### Screening crystals that contain indium by minimum optical phonon frequency

The goal here is to find, among 11 crystals that contain indium, a crystal with a minimum optical phonon frequency of 77.86 cm⁻¹, within 2.00 cm⁻¹. Each candidate is calculated separately with PET-OMat-S in UPET. For each candidate we already have the bulk modulus from previous calculations:

```
candidate           bulk modulus (GPa)
InAlN2 (P3m1)                      148
AlIn4Sb5 (Cm)                       40
Ga3InC3 (P-6m2)                    110
ZrHfIn6 (I4mm)                      75
Al2In3Sb3P2 (Imm2)                  49
Y2Sc2InN5 (R-3m)                   169
Ga3In2SbAs4 (Cm)                    51
InAgO2 (R-3m)                      106
Ga2InSbAs2 (Imm2)                   49
Zr2ZnInNi (Cmmm)                   107
In4B4Sb5As3 (Pmm2)                  59
```

Earlier results for crystals that contain indium show that those with a higher bulk modulus mostly have a higher minimum optical phonon frequency. We use this to guide the choice of the next candidate. The search starts with ZrHfIn6, which gives 50.27 cm⁻¹. Since the result is below the target, we look for a higher bulk modulus. Zr2ZnInNi, at 107 GPa, gives 82.05 cm⁻¹. Drawing a straight line through the previous two points, the target should be near a bulk modulus of 103 GPa. The nearest remaining candidate is InAgO2, at 106 GPa, which gives 79.15 cm⁻¹. Since this is close enough to 77.86 cm⁻¹, we have found the crystal and stop here after three runs.